## A crystal with a given elastic constant C11 among crystals that contain manganese

Task: find which of 10 crystals that contain manganese has an elastic constant C11 of 262 GPa within 6 GPa, calculating the elastic constant C11 with PBEsol in the unnamed plane-wave code for one candidate at a time.

The table lists the volume per atom of every candidate, as known from earlier calculations.

| candidate | structure | volume per atom (Å³) |
|---|---|---|
| La2MnZnO6 | R-3 | 11.6 |
| Mn6AlNiC2 | P4/mmm | 10.5 |
| MnNiSn | P6_3/mmc | 14.4 |
| MnCoIrGe | F-43m | 12.7 |
| YMnGa | P4/nmm | 18.9 |
| Mn3CdGe2 | P6/mmm | 15.7 |
| La2MnNiO6 | R-3 | 11.3 |
| MnFeF6 | R-3 | 13.7 |
| MnBiO3 | R3c | 12.0 |
| MnZnF6 | Fm-3m | 13.8 |

For crystals that contain manganese, earlier results link a larger volume per atom mostly to a lower elastic constant C11. The next candidate is picked accordingly.

1. The first run, for La2MnZnO6, gives 246 GPa.
2. Below the target, so a smaller volume per atom is needed: La2MnNiO6, at 11.3 Å³, gives 263 GPa.

This matches 262 GPa within the tolerance, so this crystal is the one looked for.